The aim is to find, among 10 crystals that contain barium, one with a volume per atom of 47.15 Å³ to within 2.00 Å³. Each candidate was calculated in turn with PBE in VASP 6.6.1. The candidates with their known mean atomic mass:

```
candidate	structure	mean atomic mass (u)
BaS	Cmcm	85
Ba3Zn	Cu3Au type	119
Ba4Er	I-43m	143
BaCoO2	P6/mmm	57
BaMoC2	P4/mmm	64
BaZr2O5	P4/mmm	50
BaSrAl4	F-43m	55
Ba3Al5	P6_3/mmc	68
BaY	CsCl type	113
Ba4Er	R3m	143
```

Earlier results for crystals that contain barium suggest that the volume per atom is mostly larger where the mean atomic mass is higher, and the search uses this as a guide. The search starts with BaZr2O5, giving 17.88 Å³. The value is too low, so the next candidate, BaY, has a higher mean atomic mass (113 u). It yields 44.03 Å³. A linear estimate from the last two points suggests a mean atomic mass near 121 u. The closest remaining candidate is Ba3Zn, at 119 u, giving 47.10 Å³. This is the crystal sought, so the search ends here.